For Pt3Sn (Cu3Au type), we search for the pressure that yields a longitudinal speed of sound of 4.536 km/s within 0.020 km/s, running PBEsol calculations in VASP. We restrict the runs to 0, 3, 6, 9 and 12 GPa, and no intermediate settings are computed.

At 0 GPa, the first calculation yields 4.219 km/s. With the first run at the edge of the range and its value too low, every remaining candidate lies on one side. The search turns to 6 GPa and obtains 4.438 km/s. Drawing a straight line through the two latest results puts the target near 8.7 GPa. At 9 GPa, the closest setting on offer, the result is 4.538 km/s. This is within the tolerance of the target value, so the search ends.